Of 9 crystals with the rock-salt structure, which reaches a Fermi velocity of 5.62 ×10⁵ m/s, within 0.10 ×10⁵ m/s? Calculations with PW91 in FLEUR MaX-R8.1 answer this, one candidate at a time. The structures used here were relaxed with PBE in advance. For all candidates the mean atomic mass is known and listed below.

```
candidate  mean atomic mass (u)
VSi                          40
VC                           31
NbC                          52
ScSb                         83
TiC                          30
TaC                          96
LuSe                        127
ScSe                         62
HgTe                        164
```

Earlier results for crystals with the rock-salt structure show that a higher mean atomic mass mostly goes with a higher Fermi velocity. This guides the choice of candidates. First candidate: TaC. Its Fermi velocity comes out as 9.41 ×10⁵ m/s. Too high. Next is a crystal with a lower mean atomic mass: TiC, at 30 u. It gives 5.66 ×10⁵ m/s. That is close enough to the target, and this crystal is the one looked for.